The question was which of 15 sheets that contain sulfur had an electron affinity of 4.728 eV, within 0.100 eV. The electron affinity was calculated with r2SCAN+D3(BJ) in the unnamed code, one candidate at a time. Earlier calculations had already given the band gap for every candidate. These values are collected below.

| candidate | form | band gap (eV) |
|---|---|---|
| GaS | single layer | 2.8 |
| ZrSnS4 | single layer | 0.7 |
| WMo2S6 | single layer | 1.7 |
| Cu2SO4 | 3 layers | 1.8 |
| Pt2Sn3S10 | single layer | 2.0 |
| SbS2 | single layer | 1.7 |
| TiSn3SeS7 | single layer | 0.8 |
| ZrHf2Se4S2 | single layer | 1.1 |
| Ga2SeS | single layer | 2.6 |
| WS2 | single layer | 2.0 |
| In2SeS | 2 layers | 1.6 |
| WSeS | single layer | 1.8 |
| ZrS3 | single layer | 1.5 |
| Nb2SeS3Br4 | 2 layers | 1.6 |
| Nb2S5 | single layer | 1.1 |

The selection was guided by earlier results for sheets that contain sulfur, in which the electron affinity was mostly smaller where the band gap was larger.

1. The search began with GaS, which gave 3.651 eV.
2. The result fell short of the target, and a candidate with a smaller band gap was chosen, Pt2Sn3S10 at 2.0 eV. This gave 4.665 eV.

This crystal matched the target, and the search was complete after two runs.